We want to find the biaxial strain in the (001) plane at which SiGe2Sn (P-4m2) has a volume per atom of 24.22 Å³, to within 0.04 Å³, using LDA in SIESTA. Only the settings -1, 0, +1 and +2 % are available for runs, so the search is limited to these.

At 0 %, the first calculation yields 24.51 Å³. Our current value is too high. Physics points the way here: stretching a crystal usually gives it more volume. Following that, we moved to −1 % and obtained 24.21 Å³.

That does it: −1 % gives 24.21 Å³, within the tolerance of the target, after two runs altogether. An interpolation between the runs places the exact value of 24.22 Å³ at about −0.97 %.